Searching crystals of four elements for a chosen maximum zone-centre phonon frequency without LO shift

We want to find, among 13 crystals of four elements, a crystal whose maximum zone-centre phonon frequency without LO shift is 390.57 cm⁻¹, allowing 20.00 cm⁻¹. The maximum zone-centre phonon frequency without LO shift is calculated for one candidate after another with PET-OMAD-S+D3(BJ) in UPET 0.3.1. The following table lists the bulk modulus for each candidate, taken from earlier calculations.

```
candidate,bulk modulus (GPa)
Sc2Al3GaN6 (Amm2),235.33
Al2InSb2As (I-4m2),56.91
Al5SbAs2P2 (I-4m2),74.05
MgZnCd2Se4 (Amm2),56.32
Mo4Te2Se5S (Pm),69.46
In4SbAs2P (P-42m),57.13
ScAl3B4N8 (Pm),228.50
YScInN3 (Imm2),184.56
Mg2ZnCdSe4 (P3m1),55.16
Mg2ZnCdTe4 (P3m1),42.70
YSc2InN4 (I-4m2),186.74
Mg2ZnCdS4 (P3m1),64.75
GaIn2Sb2As (Imm2),51.65
```

In earlier results for crystals of four elements, the bulk modulus and the maximum zone-centre phonon frequency without LO shift mostly rise together: a higher bulk modulus tends to come with a higher maximum zone-centre phonon frequency without LO shift. This informs which candidate we take. First we calculate MgZnCd2Se4 and obtain 307.79 cm⁻¹. The value falls short, so we go to Al5SbAs2P2, whose bulk modulus of 74.05 GPa is higher. We obtain 441.55 cm⁻¹. The straight line through the two most recent results meets the target at a bulk modulus near 67.29 GPa. So Mo4Te2Se5S is next, at 69.46 GPa, and it gives 395.48 cm⁻¹. The search is complete after three runs, since this crystal meets the requirement.